Take Ni3PtSi2Ge2 (Pm). We change its strain along [001] under uniaxial stress until the volume per atom is 13.752 Å³, within 0.006 Å³. The calculations are MACE-MPA-0, done in MACE. Nothing between the listed points is computed. The available settings are 0, +1, +2 and +3 %.

The first run is at 0 %. It gives 13.713 Å³.

The value came out too low. What we know is that stretching a crystal usually gives it more volume. So +1 % is the sensible next step. It gives 13.752 Å³.

This meets the target 13.752 Å³ within the tolerance. No more runs are needed.